At which biaxial strain in the (100) plane does the mean nearest-neighbour distance of MgZn3O4 (Cm) come to 2.013 Å, within 0.002 Å? I tried to answer this with MACE-MPA-0 calculations in MACE 0.3.16. I could only run the calculations at -2.4, -1.2, 0, +1.2 and +2.4 %, so the answer has to come from those settings.

I started at -2.4 % and got 1.977 Å. So far the value was too low. It is well established that stretching a crystal usually moves its atoms apart, so the next setting to try was -1.2 %, and it gave 1.985 Å. Fitting a straight line to the last two runs points to about +3.0 %. The nearest setting, +2.4 %, gives 2.013 Å. This is within the tolerance, so the search is over.